Which of 12 crystals of space group R3m has a minimum optical phonon frequency of 28.8 cm⁻¹, within 6.0 cm⁻¹? This was determined by calculating the minimum optical phonon frequency of one candidate at a time in UPET with PET-OMAD-S.

The following table lists the mean atomic mass of the candidates, which is known beforehand.

| candidate | mean atomic mass (u) |
|---|---|
| TiCdBi2 | 145 |
| AlGa4N5 | 38 |
| InBN2 | 38 |
| ZnHg7Te5Se3 | 147 |
| Li4CdPdPb2 | 83 |
| TiRuCN | 44 |
| Al2In3Sb3As2 | 91 |
| In5As4P | 90 |
| Li4Au2GePb | 88 |
| SiPb9 | 189 |
| Sn4Se3S5 | 73 |
| Ga5Sb2As2P | 77 |

Previous results on crystals of space group R3m were used as a guide. For these, a higher mean atomic mass has mostly been accompanied by a lower minimum optical phonon frequency.

Sn4Se3S5 was calculated first and gives 55.0 cm⁻¹.

The value is too high. A candidate with a higher mean atomic mass, Al2In3Sb3As2 at 91 u, was calculated next and yields 27.7 cm⁻¹.

This crystal meets the tolerance and is the one that was looked for.